Which of 10 crystals of four elements has a Debye temperature of 243 K, within 20 K? We calculate the Debye temperature candidate by candidate with r2SCAN in the unnamed plane-wave code.

Earlier calculations give the volume per atom for every candidate, as the following table shows.

| candidate | structure | volume per atom (Å³) |
|---|---|---|
| Sc2InCuO4 | P-6m2 | 13.5 |
| Al4GeSb2Se | I-42m | 26.6 |
| In2Ag2TeSe3 | Fmm2 | 29.4 |
| K2InAgCl6 | Fm-3m | 27.8 |
| ZrHf2C2N | P-3m1 | 12.4 |
| MgGaInSe4 | R3m | 25.9 |
| Be2CdHgS4 | P3m1 | 19.7 |
| Cu2HgSiSe4 | I-42m | 22.5 |
| Al4Co2CuRu | I4/mmm | 12.2 |
| BaCaSn2O6 | P4/mmm | 13.5 |

Among crystals of four elements, a larger volume per atom has mostly gone together with a lower Debye temperature in earlier results, and the search makes use of this.

Candidate one is BaCaSn2O6, which yields 540 K. To lower the result, we pick MgGaInSe4, whose volume per atom is larger at 25.9 Å³. The calculation gives 216 K. This is too low, so we take a crystal with a smaller volume per atom next: Cu2HgSiSe4, whose volume per atom is 22.5 Å³. It gives 241 K. With its value inside the tolerance around the target of 243 K, this crystal completes the search after three runs.